Question: at which pressure does the lattice parameter c of VB2 (P6/mmm) reach 2.950 Å, within 0.003 Å? The answer is obtained from LDA calculations in VASP. Calculations are available only at 0, 5, 10 and 15 GPa.

The search begins at 15 GPa with a result of 2.916 Å. It is known that pressure usually shortens the lattice parameters. As the value so far is too low, the search continued with 5 GPa. The result was 2.951 Å. This satisfies the tolerance for the target value 2.950 Å, and the search ends after two runs. An interpolated estimate of the setting for exactly 2.950 Å is 5.29 GPa.